# Reaching a set mean nearest-neighbour distance in GaAs (wurtzite) by changing the share of Ga replaced by Al

Target: a mean nearest-neighbour distance of 2.4811 Å for GaAs (wurtzite), with a tolerance of 0.0002 Å. We vary the share of Ga replaced by Al and calculate each case with PBE in GPAW. The available runs are at 0, 16.7, 66.7, 83.3 and 100 % only.

The first run, at 16.7 %, gives 2.4890 Å.

That is too high. One run does not tell us which way to go, so we try 66.7 % next and get 2.4822 Å.

We moved toward the target but not far enough. The next run, at 83.3 %, gives 2.4815 Å.

A straight line through the last two runs reaches the target at about 93 %. The nearest available setting is 100 %, and it gives 2.4810 Å.

This is close enough to 2.4811 Å, within the tolerance. The search ends after four runs.